**Looking through crystals of three elements for the right density**

We have 10 crystals of three elements and want one whose density is 4.36 g/cm³, give or take 0.30 g/cm³. The density is calculated with SevenNet 0.13.0 at the SevenNet-l3i5 level, one crystal at a time. The table below lists the mean atomic mass of each candidate, which is already known.

```
candidate  structure  mean atomic mass (u)
ZnGa2Te4         I-4                 102.2
TaWC             R3m                 125.6
SiPbC2           R3m                  64.8
ScInN2          R-3m                  46.9
CoRu2Sn        Pm-3m                  94.9
SrAuBi      P6_3/mmc                 164.5
MgSiP2         I-42d                  28.6
ZrHfN2          R-3m                  74.4
TiVO3            R3c                  29.4
NaInS2        Pna2_1                  50.5
```

Earlier results for crystals of three elements show that those with a higher mean atomic mass mostly have a higher density. We use this to guide our choice.

First, SrAuBi: the calculation gives 8.79 g/cm³. The result is above the target, so the next candidate should have a lower mean atomic mass. We choose TaWC, with 125.6 u, and get 15.42 g/cm³. The result for TaWC has moved away from the target, against the rule of thumb, so mean atomic mass is not all that counts. We carry on with the search. We are above the target, so we go to MgSiP2, whose mean atomic mass is lower at 28.6 u. This gives 2.24 g/cm³. The last two results define a straight line that reaches the target at a mean atomic mass of about 44.2 u. ScInN2, with 46.9 u, is the closest of the remaining crystals, and it gives 6.32 g/cm³. If we draw a straight line through the last two results, the target falls at a mean atomic mass of roughly 38.1 u. The closest remaining candidate is TiVO3 (29.4 u), which gives 4.51 g/cm³. This is close enough, so this crystal is our answer after five runs.